Goal: find the biaxial strain in the (010) plane at which the density of Al2Sn (Immm) reaches 4.825 g/cm³, within 0.007 g/cm³. We run PET-OMAD-S calculations in UPET. The only settings we can calculate are -1.6, -0.8, 0, +0.8 and +1.6 %.

Starting point 0 %. Result: 4.790 g/cm³.

We know that stretching a crystal usually lowers its density. With the value too low, the next setting is -0.8 %, and it returns 4.826 g/cm³. The value is close enough to 4.825 g/cm³, so the search closes after two runs.